### Target pressure for HfO2 (fluorite) and the biaxial strain in the plane normal to [001] that yields it

For HfO2 (fluorite), the biaxial strain in the plane normal to [001] is changed until the pressure comes to -17 GPa, within 1 GPa. Method: r2SCAN. Program: the unnamed code. Runs are available only at -0.55, +0.28, +1.57 and +4.62 %.

The first run is at +1.57 %. It gives -7 GPa.

Current value: too high. It is known that stretching a crystal lowers the pressure in it. That points to +4.62 %, which gives -17 GPa. This meets the target of -17 GPa. No further runs.